## Selecting from crystals of space group R3m by lattice thermal conductivity at 300 K

Among 13 crystals of space group R3m, a crystal with a lattice thermal conductivity at 300 K of 22 W/(m K), within 1 W/(m K), is sought. The candidates are calculated individually with r2SCAN in the unnamed plane-wave code.

The mean atomic mass of each candidate is already known and is listed below.

```
candidate,mean atomic mass (u)
Zn3CdSeS3,60
AlGa2In2Sb5,100
AlIn3As2P2,73
InN,64
Mg2Cd2TeS3,62
Ga3In2P5,59
Zn5Te2Se3,82
Ga4In3P7,60
Ga4In3Sb7,105
Ga7Sb6As,92
AlIn4N5,56
Ga2In5N7,58
AlGaIn2P4,56
```

The selection is guided by a trend seen in earlier results for crystals of space group R3m: those with a higher mean atomic mass tend to have a lower lattice thermal conductivity at 300 K. Calculation begins with AlGaIn2P4, which gives 37 W/(m K). The result is too high, so a crystal with a higher mean atomic mass is taken next: InN, with a mean atomic mass of 64 u. It gives 82 W/(m K). InN does not follow the expected trend: its result lies further from the target. This shows that mean atomic mass is not all that counts. The search continues. Since the value exceeds the target, the next candidate has a higher mean atomic mass. This is Ga4In3Sb7 (105 u), which yields 12 W/(m K). On a linear estimate from the last two results, a mean atomic mass of roughly 99 u is required. The nearest remaining candidate is AlGa2In2Sb5, at 100 u, which yields 13 W/(m K). The last value being too low, Ga7Sb6As follows, with a lower mean atomic mass of 92 u. It returns 22 W/(m K). This crystal therefore meets the requirement, and the search concludes after five runs.